Looking for the right effective hole mass among crystals that contain zinc

In this exercise, we search 15 crystals that contain zinc for one with an effective hole mass of 0.32 mₑ, to within 0.04 mₑ. Each candidate is calculated separately with r2SCAN in the unnamed code. For the geometry, we used structures that had already been relaxed with PBEsol.

Earlier calculations give the band gap of each candidate, listed in the table below.

| candidate | structure | band gap (eV) |
|---|---|---|
| Zn10Te3SeS6 | P1 | 2.14 |
| MgZn3Si4N8 | P1 | 3.98 |
| Zn2CdHgTe2Se2 | Pc | 0.68 |
| Zn2TeSe | P2 | 1.06 |
| ZnSn5O6 | Cm | 1.00 |
| ThZnSe3 | Cmcm | 1.21 |
| ZnCd2HgSe4 | Cm | 0.34 |
| ZnPb6Se7 | R-3m | 0.33 |
| MgZn4O5 | R3m | 1.45 |
| Mg3Zn2O5 | R-3m | 3.12 |
| MgZn4O5 | I-4 | 1.68 |
| Zn2CdHgS4 | P3m1 | 1.26 |
| MgZn2CdO4 | Pm | 1.29 |
| V2ZnO6 | C2 | 2.86 |
| ZnPb6S7 | R-3m | 0.35 |

For crystals that contain zinc, a larger band gap mostly goes with a larger effective hole mass, according to earlier results. This helps us decide which candidate to try.

1. We start with Zn10Te3SeS6. Its effective hole mass is 0.38 mₑ.
2. Since we are above the target, we move to a smaller band gap and try MgZn4O5 (I-4), with a band gap of 1.68 eV. This gives 0.71 mₑ.
3. The result for MgZn4O5 (I-4) moved away from the target, against the rule of thumb. So the band gap is not all that counts. We continue the search. We need a lower result, which points to a smaller band gap. Zn2TeSe, with 1.06 eV, gives 0.23 mₑ.
4. A linear estimate gives a band gap of about 1.18 eV for the target. The nearest remaining candidate is ThZnSe3 (1.21 eV), which gives 0.32 mₑ.

This is within the tolerance, so this crystal is the one we were looking for.